We look for a crystal with a band gap of 3.733 eV, allowing 0.200 eV. There are 8 candidates, all crystals of space group Cmcm. The calculations use PW91 in Quantum ESPRESSO, one candidate at a time. The structures come from an earlier relaxation with PBE. The candidates and their known mean atomic mass are listed here.

```
candidate  mean atomic mass (u)
Hf3Co2Si3                    92
SrCaTi2O6                    32
La3NbO7                      57
LiTaO3                       47
KTaO3                        54
NaTaO3                       50
LaRe2SiC                    110
LuRe2SiC                    117
```

We choose by mean atomic mass. For crystals of space group Cmcm, a higher mean atomic mass has mostly gone with a smaller band gap. The first candidate is LaRe2SiC. Its band gap comes out as 0.000 eV. Below the target. The next candidate, LiTaO3, has a lower mean atomic mass of 47 u. It gives 3.693 eV. This crystal matches the target. The search ends.